The task is to find, among 9 crystals that contain mercury, a crystal whose maximum zone-centre phonon frequency without LO shift is 153.2 cm⁻¹ within 9.0 cm⁻¹. I run optB88-vdW in CP2K for one candidate after another. For each candidate, the mean nearest-neighbour distance is known from earlier work, and I collect the values in the following table.

| candidate | mean nearest-neighbour distance (Å) |
|---|---|
| SrHg2As2 (R-3m) | 2.820 |
| HgTe (P3_221) | 2.807 |
| HgSiBiN (P3m1) | 2.144 |
| YHg (CsCl type) | 3.222 |
| CdHgAsCl (P3m1) | 2.678 |
| HgPbTe2 (R-3m) | 3.179 |
| HgSnTeSe (R3m) | 3.042 |
| Zn3HgSeS3 (P3m1) | 2.410 |
| HgCdSe2 (P3m1) | 2.703 |

In earlier results for crystals that contain mercury, the mean nearest-neighbour distance and the maximum zone-centre phonon frequency without LO shift mostly move in opposite directions: a larger mean nearest-neighbour distance usually means a lower maximum zone-centre phonon frequency without LO shift. I let this guide the search.

The first candidate is HgCdSe2, and its maximum zone-centre phonon frequency without LO shift comes out as 172.3 cm⁻¹. I need a lower value, so I go to a crystal with a larger mean nearest-neighbour distance. For HgTe, with 2.807 Å, I get 156.4 cm⁻¹. This is the crystal I was after, which ends the search.